The volume per atom of Si2Ge3Sn (Imm2) is to be brought to 23.910 Å³, within 0.010 Å³, by choosing the strain along [010] under uniaxial stress. SevenNet-l3i5 calculations in SevenNet 0.13.0 are used. The possible settings are -3, -2, -1 and 0 %. Values between them were not calculated.

At 0 %, the first result is 24.011 Å³.

So far the value was too high. The search moved to -2 % because stretching a crystal usually gives it more volume. This run gave 23.814 Å³.

By a linear estimate, the target lies at about -1.0 %. The run is made at -1 %, the nearest possible setting. It yields 23.913 Å³.

The result lies within the tolerance. No further runs were needed.